We want the band gap of SrTe (rock salt) at 3.21 eV, within 0.03 eV. Calculations with PBE0@PBE in GPAW tell us which share of Te replaced by Se achieves this. PBEsol supplies the relaxed structures on which these calculations rest. The answer has to come from a fixed set of settings, because runs are possible only at 0, 25, 50, 75 and 100 %.

At 0 %, our first run yields 3.09 eV. Our first choice is the setting at one end of the range, and the result is too low. Only one side is left to search. We continue with 50 %, which gives 3.33 eV. A straight line through the last two runs reaches the target at about 25 %. The nearest available setting is 25 %, which gives 3.22 eV. This is within the tolerance, so the search stops here.